Here the search runs over crystals, not settings: 9 films that contain lanthanum, each calculated in turn with PET-MAD-S 1.6 in UPET, until one has a surface energy of 0.84 J/m² within 0.05 J/m².

From earlier calculations we already know the mean nearest-neighbour distance for each candidate:

| candidate | crystal structure | film | mean nearest-neighbour distance (Å) |
|---|---|---|---|
| LaBi(001) | rock salt | 10.0 Å | 3.2663 |
| LaSi(010) | Pnma | 10.0 Å | 2.7578 |
| LaNbO4(001) | I4_1/a | 8.8 Å | 1.9537 |
| LaPdRuSn2(100) | I-4m2 | 6.7 Å | 2.6781 |
| LaPt2Si2(110) | P4/nmm | 8.5 Å | 2.5605 |
| LaMgAg2(110) | Heusler | 5.0 Å | 2.9065 |
| LaRu2Si2(100) | I4/mmm | 4.2 Å | 2.4781 |
| Sr2LaTaAs4(100) | C2/m | 14.3 Å | 2.7803 |
| LaRh2B2C(100) | I4/mmm | 7.7 Å | 1.9012 |

Earlier results for films that contain lanthanum show that those with a larger mean nearest-neighbour distance mostly have a lower surface energy. We use this to guide the choice.

First comes LaPt2Si2(110): 1.27 J/m². That is too high, so the next crystal should have a larger mean nearest-neighbour distance: LaMgAg2(110), with 2.9065 Å. It gives 0.80 J/m². This crystal meets the target within the tolerance, and the search ends after two runs.